Selecting from films that contain tungsten a crystal of given work function

The task is to find one of 9 films that contain tungsten whose work function is 4.3 eV, within 0.1 eV. The work function is obtained from calculations with PBEsol in Quantum ESPRESSO 7.5, made for a single candidate at a time.

Earlier calculations provide the mean nearest-neighbour distance for every candidate, as collected below.

| candidate | crystal structure | film | mean nearest-neighbour distance (Å) |
|---|---|---|---|
| Ta2WSi6(001) | C222 | 13.0 Å | 2.5404 |
| TaW2Mo(010) | – | 9 Å, Mo at the surface | 2.6786 |
| Nb2WMo2(0001) | R-3m | 4.6 Å | 2.4869 |
| WN(11-20) | WC type | 14.2 Å | 2.1424 |
| NbW2Mo2(010) | Fmm2 | 9.0 Å | 2.6802 |
| W2Mo5(001) | C2/m | 10.3 Å | 2.6086 |
| Nb2WMo(010) | Cmmm | 4.5 Å | 2.6175 |
| TiRh2W(110) | P4/mmm | 5.9 Å | 2.5694 |
| Nb3W3Si8Ge4(001) | – | 12 Å, Ge at the surface | 2.6003 |

Previous calculations on films that contain tungsten indicate that the work function is mostly larger where the mean nearest-neighbour distance is larger. This relation, limited to films that contain tungsten, is used to choose the next candidate.

The first candidate is NbW2Mo2(010), whose work function comes out as 4.7 eV.

To bring the result down, a crystal with a smaller mean nearest-neighbour distance is chosen, namely Nb2WMo2(0001) at 2.4869 Å, and it yields 3.7 eV.

Joining the last two results by a straight line suggests a mean nearest-neighbour distance of about 2.6029 Å for the target. Among the crystals not yet calculated, Nb3W3Si8Ge4(001), with 2.6003 Å, lies nearest, and its result is 4.3 eV.

This meets the target 4.3 eV within the tolerance, and the search among the crystals concludes after three runs.